**Mg3HgSe2S2 (P3m1): locating the biaxial strain in the (11-20) plane that yields a chosen density**

The question is at which biaxial strain in the (11-20) plane the density of Mg3HgSe2S2 (P3m1) reaches 3.98 g/cm³, within 0.01 g/cm³. Calculations with TPSS in VASP are used to answer it. It should be recorded that runs were possible at -3, -2, -1 and 0 % and at no other settings.

At -1 %, the result was 4.02 g/cm³. Since the value so far is too high and stretching a crystal usually lowers its density, the search continued with 0 %. This run gave 3.98 g/cm³. This result falls within the accepted tolerance around the target of 3.98 g/cm³. No further setting was tested.